Strain along [0001] under uniaxial stress needed for a target density in Ga4As3P (R3m)

Target: density of Ga4As3P (R3m) at 4.95 g/cm³ ± 0.01 g/cm³. Variable: strain along [0001] under uniaxial stress. Method PBE, program VASP. Runs are available only at -4.5, -3, -1.5 and 0 %.

The first calculation, at -4.5 %, gives 4.97 g/cm³.

The result is too high, and stretching a crystal usually lowers its density. That points to -3 %, which was run next and gives 4.92 g/cm³. The two neighbouring settings -4.5 % and -3 % bracket the target of 4.95 g/cm³, yet both results are outside the tolerance, so the search stops here. Nearest result: 4.97 g/cm³, for -4.5 %. Linear estimate of where the target would be reached: -3.9 %.